For Ti (hcp) I look for the thickness of a film with (10-11) faces that brings the density of states near the Fermi level to 1.681 states/eV per atom within 0.030 states/eV per atom. The runs are PBEsol calculations done in SIESTA. The structures used here had been relaxed beforehand with r2SCAN, not with the method of the calculations themselves. For this question I am restricted to runs at 6.6, 11, 15.4 and 19.8 Å.

I start at 6.6 Å and obtain 2.085 states/eV per atom. The first run used a setting at one end of the available range, and its result was too high. Only the settings on one side of it are left, so I run 15.4 Å next. It gives 1.499 states/eV per atom. With the target enclosed by the runs at 6.6 Å and 15.4 Å, I take 11 Å from the interval between them and obtain 1.685 states/eV per atom. The result falls inside the tolerance, and I stop the search at this point.